Which biaxial strain in the (100) plane brings the mean nearest-neighbour distance of Ba2TaAlO6 (P4/mmm) to 2.1298 Å, within 0.0010 Å? The answer is sought with PBEsol in Quantum ESPRESSO 7.5. Calculations are available only at the following settings: -2, -1, 0, +1 and +2 %.

At +2 %, the result is 2.1347 Å. The value so far is too high. Since stretching a crystal usually moves its atoms apart, the next run moves to +1 %, which gives 2.1326 Å.

From the last two runs, a linear estimate gives about -0.3 %. The closest available setting, 0 %, yields 2.1295 Å. This lies within the tolerance of the target, so the search ends after three runs.